Which biaxial strain in the (001) plane gives TiMo (Cmmm) a volume per atom of 16.06 Å³, within 0.02 Å³, is determined here by calculations with r2SCAN in GPAW 26.7.0. Runs could be performed at -1.5, -0.75, 0, +0.75 and +1.5 % and at no other settings.

A first calculation at 0 % gives 15.85 Å³. Here the value was too low, and stretching a crystal usually gives it more volume. The next setting chosen on that basis was +0.75 %, giving 15.95 Å³. Drawing a straight line through the last two results puts the target near +1.57 %, so the next run is at +1.5 %, the closest setting available. It gives 16.06 Å³. The result falls within the tolerance, which concluded the search.

The runs described above are collected in the table below, in the order in which they were carried out.

| strain (%) | volume per atom (Å³) |
|---|---|
| 0 | 15.85 |
| 0.75 | 15.95 |
| 1.5 | 16.06 |